The search determines the share of Ni replaced by Co at which the mean nearest-neighbour distance of Al7Ni5Pt2 (P2/m) reaches 2.4904 Å to within 0.0010 Å, using PBEsol calculations in VASP. Values exist only at 0, 20, 60, 80 and 100 %, with no intermediate settings.

The first run, at 60 %, gives 2.4812 Å.

The value is too low, and one run does not show which way to go, so 0 % is tried next: 2.4956 Å.

A straight line through the last two runs reaches the target at about 22 %, and the nearest available setting, 20 %, gives 2.4905 Å.

This meets the target within the tolerance and concludes the search.

The table below gives every run in sequence.

```
share replaced (%)  mean nearest-neighbour distance (Å)
60                                               2.4812
0                                                2.4956
20                                               2.4905
```